Searching sheets that contain selenium for a target minimum direct gap

PBE+D3(BJ) calculations in the unnamed plane-wave code, one candidate at a time, are used to find which of 9 sheets that contain selenium has a minimum direct gap of 0.61 eV to within 0.03 eV.

From earlier calculations, the mean nearest-neighbour distance of each candidate is known:

| candidate | form | mean nearest-neighbour distance (Å) |
|---|---|---|
| In2Se3 | single layer | 2.61 |
| GaInSeS | 2 layers | 2.51 |
| Pt2SnSe3S3 | single layer | 2.51 |
| GeSn2Se6 | 3 layers | 2.62 |
| MoSeS | 3 layers | 2.44 |
| SnSe2 | 3 layers | 2.73 |
| Nb2SeS3Br4 | single layer | 2.43 |
| Bi3SbTe3Se3 | 2 layers | 2.92 |
| GaInTeSe | 3 layers | 2.64 |

In earlier results for sheets that contain selenium, mean nearest-neighbour distance and minimum direct gap mostly move in opposite directions: a larger mean nearest-neighbour distance goes with a smaller minimum direct gap. The next candidate is chosen on that basis.

1. Starting with MoSeS: 1.33 eV.
2. Too high. SnSe2, whose mean nearest-neighbour distance is 2.73 Å, is larger in mean nearest-neighbour distance and gives 0.93 eV.
3. To bring the value down, Bi3SbTe3Se3 is chosen for its larger mean nearest-neighbour distance (2.92 Å). Result: 0.49 eV.

After three runs, no crystal was found. The search rule and the results point to a mean nearest-neighbour distance from 2.73 Å to 2.92 Å. No remaining candidate lies in that window. Closest so far: Bi3SbTe3Se3, with 0.49 eV.